What strain along [010] under uniaxial stress brings the electronic permittivity of BaTiO3 (Amm2) to 5.713? We accept anything within 0.020 and find it with PBEsol calculations in Quantum ESPRESSO. The list of possible settings is short: -1.5, 0, +1.5 and +3 %. Nothing outside that list can be run.

The first run is at 0 %, and it gives 6.008. The value is above the target, and one point doesn't show us the direction. A second run at +1.5 % gives 5.866. Putting a straight line through the last two results puts the target at roughly +3.1 %. The closest setting is +3 %, and there we get 5.724. This is close enough to 5.713, and we can stop after three runs.